### Selecting from crystals that contain boron a crystal with a wanted density

Task: search 12 crystals that contain boron for a density of 4.31 g/cm³ within 0.20 g/cm³, running PBE in the unnamed code for one candidate at a time. For each candidate, the mean atomic mass is given:

```
candidate,structure,mean atomic mass (u)
Mn2WB4,Immm,48.14
GaBSbAs,P3m1,69.30
BP,R-3m,20.89
AlB2Sb3,P3m1,68.98
TaMnB4,Pmmm,46.52
LiHgB2C2,P-3m1,42.20
Al3Ga2BN6,P3m1,26.27
CoNi2B3,Cmcm,34.79
B6SbP2N3,P31m,24.22
Fe4Ni3PdB8,Cm,37.02
Al3BN4,P-43m,18.47
CrAl2B6,R-3m,18.98
```

Use the trend found earlier for crystals that contain boron: a higher mean atomic mass mostly means a higher density.

First, B6SbP2N3. Its density comes out as 4.10 g/cm³. Too low, so the next pick has a higher mean atomic mass: Al3Ga2BN6, 26.27 u, giving 4.24 g/cm³. The search ends here: this crystal is the one sought, after two runs.